Calculations with GFN1-xTB in tblite are used to find the strain along [001] under uniaxial stress that brings the transverse strain of AlGa2InP4 (Pm) to 0.29 % within 0.05 %. Only the following settings can be evaluated: -2, -1, +1 and +2 %.

A first calculation at -2 % yields 0.55 %. The value so far is too high. Since a crystal that is stretched in one direction usually shrinks across it, the next run uses +1 %, which gives -0.26 %.

Using a linear estimate from the last two runs, the target lies at about -1.0 %. The nearest available setting, -1 %, gives 0.27 %. The result is close enough to the target, and the search stops after three runs.